**Screening crystals of space group Cm for a target formation energy**

Sought is the one among 11 crystals of space group Cm whose formation energy equals −2.30 eV/atom within 0.10 eV/atom. Each candidate is calculated in turn with MACE-MPA-0 using MACE 0.3.16. Listed below is the volume per atom for each candidate, as found in earlier calculations.

| candidate | volume per atom (Å³) |
|---|---|
| La4TeS3O4 | 20.61 |
| TiSiN2O | 13.20 |
| Ga2In4As5P | 27.12 |
| ZrSiN2O | 14.79 |
| Ga2Ni3Sn2 | 16.47 |
| AlGa2Sb3As4P2 | 24.69 |
| Ta4Nb2C3 | 13.99 |
| LaScTa2S8 | 24.28 |
| Sc2Zn2GaInO8 | 12.57 |
| LaScTa2O8 | 13.89 |
| LaScTa2Se8 | 28.01 |

Among crystals of space group Cm, a larger volume per atom has mostly gone with a higher formation energy in earlier results, and the search uses this as a guide.

A first calculation, for Ga2In4As5P, yields a formation energy of −0.27 eV/atom. With the value above the target, Ga2Ni3Sn2 is tried next for its smaller volume per atom of 16.47 Å³. The result is −0.25 eV/atom. Against the rule of thumb, Ga2Ni3Sn2 moved the result away from the target. Clearly the volume per atom is not the only factor, and the search goes on. For Sc2Zn2GaInO8, chosen for its smaller volume per atom of 12.57 Å³ after a result that was too high, the calculation gives −2.32 eV/atom. This is the crystal that was looked for, and the search ends here.